The aim was to find the thickness of a film with (11-20) faces at which the ionisation energy of Li5NCl2 (R-3m) reached 3.055 eV, within 0.020 eV. Each run was an r2SCAN+D3(BJ) calculation in the unnamed code. Only 3.6, 5.4, 7.2 and 9 Å were available as settings for the runs.

A first run was made at 9 Å, giving 3.545 eV. The value from the first run, made at the edge of the available settings, was too high. This left settings on one side only. 7.2 Å came next and gave 3.542 eV. The step had been in the right direction but too short. A run at 5.4 Å, further along, gave 3.153 eV. The direction was right, but the target was not yet reached, so 3.6 Å came next and gave 3.060 eV. Since this lay within the tolerance, the search was complete.